At which biaxial strain in the (010) plane does the density of MnZnS2 (Cm) come to 3.897 g/cm³ within 0.008 g/cm³? This was determined from a series of PBEsol calculations performed with SIESTA. Runs are available at -2, -1, 0, +1 and +2 % and at no other settings.

At 0 %, the calculated value is 3.864 g/cm³. The value obtained so far is too low. Since stretching a crystal usually lowers its density, the next run was made at -1 %, which gives 3.901 g/cm³. This lies within the tolerance, and the search ends here. Interpolated between the calculated settings, the exact value 3.897 g/cm³ lies at approximately -0.89 %.